Using PBE in VASP, we look for the biaxial strain in the (110) plane that brings the in-plane stress of HfC (rock salt) to 14.42 GPa, within 2.00 GPa. Calculations are available at -3, -1.5, +1.5 and +3 % and at no other settings.

We start at +1.5 %. This gives 7.61 GPa.

We know that more stretching needs more tensile stress. With the current value too low, this points to +3 % as the next setting, which gives 14.37 GPa.

Since this is close enough to 14.42 GPa, the search is complete.